### Candidates for a given volume per atom among crystals that contain manganese

It is to be found which of 12 crystals that contain manganese reaches a volume per atom of 13.75 Å³ to within 0.40 Å³. For this, PBE calculations in the unnamed plane-wave code are run on one candidate at a time.

Each candidate is listed below with its mean atomic mass, which was known beforehand.

```
candidate   structure  mean atomic mass (u)
SrMn3      Cu3Au type                    63
Mn2AlCu3        P-6m2                    55
MnO          P6_3/mmc                    35
MnSi        rock salt                    42
Mn2Te3S          P4mm                    87
Mn2Al2Cu       P6/mmm                    45
MnInCu         P4/mmm                    78
BaLiMnF        P4/nmm                    55
MnSb        NiAs type                    88
MnSiO          P4/nmm                    33
MnSi3      Cu3Au type                    35
MnNi2          P6/mmm                    57
```

Earlier results for crystals that contain manganese show that those with a higher mean atomic mass mostly have a larger volume per atom. This trend is used to guide the choice of candidates.

A first calculation was made for BaLiMnF, giving 20.08 Å³.

Since the result was too high, MnSiO was chosen next for its lower mean atomic mass of 33 u. A value of 13.71 Å³ was obtained.

The result matches the target, 13.75 Å³, and this crystal is accepted. The search is completed after two runs.